Among 11 crystals of space group P6_3/mmc, we looked for one with a minimum direct gap of 0.886 eV, within 0.090 eV. The minimum direct gap was calculated with PBEsol in CP2K 2026.2, candidate by candidate. Earlier work had computed the mean nearest-neighbour distance for all candidates. The values follow.

| candidate | mean nearest-neighbour distance (Å) |
|---|---|
| Na2Te | 3.19 |
| Na2Se | 2.98 |
| Zr2SN2 | 2.26 |
| Hf2SN2 | 2.23 |
| LuGaO3 | 1.99 |
| YCuO2 | 1.93 |
| CsYO2 | 2.40 |
| LiInC | 2.40 |
| LiAlC | 2.19 |
| YAuO2 | 2.08 |
| SiSn | 2.49 |

Among crystals of space group P6_3/mmc, a larger mean nearest-neighbour distance had mostly gone with a smaller minimum direct gap in earlier results. We used this to choose. Na2Te was calculated first. The minimum direct gap was 0.500 eV. Too low. The next candidate needed a smaller mean nearest-neighbour distance. Na2Se had 2.98 Å and gave 0.881 eV. With 0.881 eV, Na2Se was close enough to 0.886 eV. The search used two runs.